The task: find among 10 films that contain titanium one whose electron affinity is 6.800 eV, within 0.200 eV. I worked through the candidates one at a time with LDA+U in SIESTA. Before these calculations, I had relaxed the crystal structures with PBEsol. Earlier calculations already give the band gap of each candidate, and I have collected them in the table below.

```
candidate,crystal structure,film,band gap (eV)
MgTiO3(11-20),R-3,7.6 Å,3.12
TiO2(001),Pbcn,4.9 Å,2.73
Sr2HfTiO6(100),I4/m,11.2 Å,3.27
TiSiO4(100),Cmmm,9.4 Å,0.98
Ti2O3(100),Pnma,3.9 Å,0.48
ZrTiO4(100),Pmma,7.8 Å,2.79
TiGeO4(010),Cmmm,16.1 Å,1.29
Sr2ZrTiO6(100),I4/m,5.6 Å,3.94
MgTi2O5(001),Cmcm,5.0 Å,3.07
HfTiO4(001),P2_1,15.2 Å,2.91
```

Earlier results offer a useful hint for films that contain titanium. Those with a larger band gap mostly have a smaller electron affinity, so I chose with that in mind.

1. I began with ZrTiO4(100) and got 4.055 eV.
2. Falling short of the target, I turned to a crystal with a smaller band gap, TiGeO4(010) at 1.29 eV. It gives 6.464 eV.
3. A straight line through the last two results puts the target at a band gap of about 1.08 eV. Of the remaining candidates, TiSiO4(100) comes nearest (0.98 eV), and it gives 6.869 eV.

This crystal fits the target of 6.800 eV, and I stopped there after three runs.